# Density among crystals of space group P3m1

The aim is to identify, among 10 crystals of space group P3m1, a crystal with a density within 0.1 g/cm³ of 6.6 g/cm³. The density is obtained with r2SCAN+D3(BJ) in VASP 6.6.1 for a single candidate at a time. The mean atomic mass is already known for each candidate and is listed below:

| candidate | mean atomic mass (u) |
|---|---|
| SnSeO | 71.2 |
| Ga3InSe4 | 80.0 |
| ZrHfTeSe3 | 105.7 |
| TiMoSe2S2 | 61.0 |
| Zr2Hf3Te5S5 | 101.1 |
| Ti4SeS7 | 41.2 |
| NbSn2SeS5 | 63.3 |
| Ti4Se7S | 64.7 |
| Ga3InTe4 | 104.3 |
| TaWSeS3 | 90.0 |

Earlier results for crystals of space group P3m1 show that those with a higher mean atomic mass mostly have a higher density. This guides the choice of candidates.

For TaWSeS3, the first candidate, the calculation yields 7.7 g/cm³. This is too high, so a crystal with a lower mean atomic mass is taken next: SnSeO, whose mean atomic mass is 71.2 u. It gives 6.6 g/cm³. Since this result is within the tolerance, the crystal in question is the one looked for.